The task is to find the strain along [001] under uniaxial stress at which Hf4CuAg (C2/m) has a density of 12.520 g/cm³, give or take 0.006 g/cm³. We use MACE-MPA-0 in MACE and try one setting after another. Only -3, -2, -1 and 0 % are available as settings for the runs, and any answer must be chosen from among them.

Our first calculation, at -3 %, yields 12.560 g/cm³.

Since the result so far is too high and since stretching a crystal usually lowers its density, the sensible next step is -1 %. Running it gives 12.477 g/cm³.

From a linear estimate based on the latest two runs, the target should be reached at about -2.0 %. We choose -2 % as the nearest setting and obtain 12.518 g/cm³.

The result lies within the tolerance, which means the search is finished. Reaching 12.520 g/cm³ took three runs.